Matching a target effective electron mass within a set of crystals that contain bromine

11 crystals that contain bromine are candidates. Goal: effective electron mass 0.77 mₑ within 0.01 mₑ. The effective electron mass of each is computed in turn with LAK in VASP 6.6.1. Before these calculations, all structures had been relaxed with r2SCAN.

Band gap from earlier calculations, by candidate:

| candidate | structure | band gap (eV) |
|---|---|---|
| K2GeBr6 | P2_1/c | 1.61 |
| Pb2CBr2O3 | P4/mbm | 3.47 |
| NaBrO3 | R3m | 4.03 |
| Cs2AgSbBr6 | Fm-3m | 1.31 |
| K2AgSbBr6 | Fm-3m | 1.26 |
| Cs2GeSnBr6 | P4/mmm | 0.33 |
| Ca6Bi3Br2Cl | P31m | 1.23 |
| Na2AgSbBr6 | Fm-3m | 1.23 |
| Li2AgSbBr6 | Fm-3m | 1.23 |
| LiBrO3 | R3m | 4.31 |
| Sr2Br2O | Cmmm | 3.79 |

Among crystals that contain bromine, a larger band gap mostly goes with a larger effective electron mass, according to earlier results. The search uses this.

The search begins with Cs2AgSbBr6, which gives 0.29 mₑ. That is too low. Next comes a crystal with a larger band gap: LiBrO3, at 4.31 eV. It gives 0.77 mₑ. This crystal matches the target of 0.77 mₑ. The search ends after two runs.